The maximum zone-centre phonon frequency without LO shift is to be 250.3 cm⁻¹, within 2.0 cm⁻¹, for one of 13 crystals of space group Pmm2 that contain platinum. Candidates are calculated singly with PET-OMat-S, using UPET 0.3.1. The mean atomic mass, already known for each candidate, is listed below.

```
candidate,mean atomic mass (u)
Mn2FeNi4Pt,74
Mn2Ni3Pd2Pt,87
Ti2TaNi6Pt3,101
MnCoNi3Pt3,109
Al4NiCu2Pt,61
MnCoNiPt,92
Fe2Ni4PdPt,81
Co2Ni3Pd2Pt,88
Mn3NiPdPt,88
AgPtMo2,124
Fe2Ni2PdPt3,115
MnNi4PdPt2,98
Fe4Ni2PdPt,80
```

Earlier results for crystals of space group Pmm2 that contain platinum show that those with a higher mean atomic mass mostly have a lower maximum zone-centre phonon frequency without LO shift. This guides the choice.

We begin with Fe2Ni4PdPt, which gives 255.0 cm⁻¹.

The value is too high. Moving to a higher mean atomic mass, Mn2Ni3Pd2Pt (87 u) gives 249.9 cm⁻¹.

This is the crystal we were looking for, so the search ends here.